### Tuning the Poisson's ratio of NaI (rock salt) by share of Na replaced by K

At which share of Na replaced by K does the Poisson's ratio of NaI (rock salt) come to 0.2689, to within 0.0020? Calculations with PET-OMAD-S in UPET are used to find out. Permitted settings for the runs: 0, 25, 75 and 100 %.

At 0 %, the calculated value is 0.2622. Because the first run was made at an end setting and gave a value below the target, the search can continue on one side only. The next run uses 25 % and gives 0.2695. The deviation from the target is within the tolerance, which ends the search.